# Screening crystals that contain zinc for a target band gap

We go through 12 crystals that contain zinc one at a time, computing the band gap with PBE+U in VASP, until one lands within 0.1 eV of 2.8 eV. Before these calculations, another method, r2SCAN, relaxes the crystal structures. The table below gives the mean atomic mass, known in advance, for each candidate.

| candidate | structure | mean atomic mass (u) |
|---|---|---|
| CaZnO2 | I4_1/amd | 34 |
| Zn3Be2HgS6 | P3m1 | 51 |
| ZnHgS2 | P6_3mc | 83 |
| Zn3Cd2HgS6 | P3m1 | 68 |
| Mg3Zn2HgSe2S4 | Cm | 58 |
| Mg2Zn3HgS6 | P3m1 | 53 |
| Zn5Te2Se3 | Imm2 | 82 |
| Mg3Zn2O5 | C2/m | 28 |
| Zn5HgSe2S4 | Cm | 68 |
| MgZnO2 | I4_1/amd | 30 |
| Zn2Cd3Se2S3 | R3m | 72 |
| ZnGa2Se4 | I-4 | 74 |

Among crystals that contain zinc, a higher mean atomic mass mostly goes with a smaller band gap, according to earlier results. The search uses this to pick candidates. First candidate: Mg3Zn2O5. Its band gap comes out at 3.2 eV. Above target, so a higher mean atomic mass is next: CaZnO2 (34 u) gives 2.7 eV. That settles it. This crystal is the one sought, found after two runs.